The task was to find a crystal with a volume per atom of 11.47 Å³, within 0.80 Å³, among 15 crystals that contain indium. Calculations used LDA in SIESTA 5.4.2, one crystal after another.

We already had the mean atomic mass of all candidates. Here it is.

```
candidate            mean atomic mass (u)
Ga4InSbP4 (R3m)                     63.94
Ga2InAsP2 (Imm2)                    65.19
InAgSe2 (R-3m)                      95.16
InB4PN4 (R3m)                       24.51
GaIn2SbP2 (P3m1)                    80.51
InAgSe2 (R3m)                       95.16
AlIn2P3 (P-3m1)                     58.26
In2CuBiSe2 (I-4m2)                 110.02
Zn2Al3InO8 (R-3m)                   32.47
Al2In4Sb4PN (P-4m2)                 87.11
RbBaInP2 (P-4m2)                    79.91
In2SbP (R3m)                        95.59
CsRbInAuCl6 (F-43m)                 74.29
Mn6InSnC2 (P4/mmm)                  58.72
InTlS2 (R-3m)                       95.83
```

We relied on a trend seen in crystals that contain indium. Where the mean atomic mass was higher, the volume per atom was mostly larger too. The next candidate was picked on that basis. The search began with In2CuBiSe2, which gave 27.97 Å³. That was too high. So a crystal with a lower mean atomic mass came next: Mn6InSnC2, with 58.72 u. It gave 11.19 Å³. This was the crystal we were looking for. The search stopped.